This section looks for one among 13 crystals that contain silicon with a density of 4.89 g/cm³, within 0.20 g/cm³. Candidates are calculated one at a time with RPBE in VASP.

The mean atomic mass is already known for all candidates. It is given in the table below.

```json
[
  {"candidate": "MoSi2", "structure": "I4/mmm", "mean atomic mass (u)": 51},
  {"candidate": "SrAlSi", "structure": "P-6m2", "mean atomic mass (u)": 48},
  {"candidate": "SiO2", "structure": "P6_322", "mean atomic mass (u)": 20},
  {"candidate": "SiO2", "structure": "P6_422", "mean atomic mass (u)": 20},
  {"candidate": "LaRuSi3", "structure": "I4mm", "mean atomic mass (u)": 65},
  {"candidate": "Ni3Si", "structure": "Cu3Au type", "mean atomic mass (u)": 51},
  {"candidate": "HfIn4SiO6", "structure": "P1", "mean atomic mass (u)": 63},
  {"candidate": "SiC", "structure": "P6_3mc", "mean atomic mass (u)": 20},
  {"candidate": "TiSi2", "structure": "Immm", "mean atomic mass (u)": 35},
  {"candidate": "YSi2", "structure": "P6/mmm", "mean atomic mass (u)": 48},
  {"candidate": "SiO2", "structure": "rutile", "mean atomic mass (u)": 20},
  {"candidate": "ZrSiS", "structure": "P4/nmm", "mean atomic mass (u)": 50},
  {"candidate": "YSi", "structure": "Cmcm", "mean atomic mass (u)": 58}
]
```

Earlier results for crystals that contain silicon show that those with a higher mean atomic mass mostly have a higher density. This guides the choice.

The search starts with Ni3Si. It gives 7.68 g/cm³. This lies above the target. A crystal with a lower mean atomic mass is tried next: SiO2 (P6_322), at 20 u. The result is 2.02 g/cm³. A straight line through the last two results puts the target at a mean atomic mass of about 36 u. Of the candidates left, TiSi2 comes nearest, at 35 u. It gives 4.00 g/cm³. The result is too low. The next candidate is YSi2, with a higher mean atomic mass of 48 u. It gives 4.09 g/cm³. Since this is too low, ZrSiS is chosen next. Its mean atomic mass, 50 u, is higher. It gives 4.80 g/cm³. ZrSiS meets the target of 4.89 g/cm³ with 4.80 g/cm³. The search took five runs.